This search looked for the pressure at which Co8SiGe3 (Imm2) had a lattice parameter c of 6.7309 Å, within 0.0060 Å. All runs used LDA in SIESTA 5.4.2. Calculations were possible only at 0, 4, 8 and 16 GPa, so the search was restricted to these settings.

Starting at 16 GPa, the calculation returned 6.6498 Å. So far the value had been too low. It is established that pressure usually shortens the lattice parameters, so 8 GPa was chosen for the next run, and it gave 6.7043 Å. Drawing a straight line through the last two results gave about 4.1 GPa for the target. The run at 4 GPa, the nearest possible setting, gave 6.7302 Å. That result was close enough to 6.7309 Å, so the search stopped after three runs.

The following table records every run, in the sequence in which it was done.

\begin{tabular}{lr}
\hline
pressure (GPa) & c (Å) \\
\hline
16 & 6.6498 \\
8 & 6.7043 \\
4 & 6.7302 \\
\hline
\end{tabular}